At which share of P replaced by As does the lattice parameter c of CaAgP (P-62m) come to 4.2742 Å, to within 0.0050 Å? Calculations with PET-MAD-S 1.6 in UPET are used to find out. Only the settings 0, 33.3, 66.7 and 100 % can be run.

The search starts at 33.3 %, with a result of 4.2395 Å. This is below the target. Since one run does not show which direction to take, a second run is made at 0 %. It gives 4.1984 Å.

A straight line through the last two points meets the target at about 61 %, so the next run is at 66.7 %, the nearest available setting. It gives 4.2712 Å. This meets the target of 4.2742 Å within the tolerance, and the search stops here.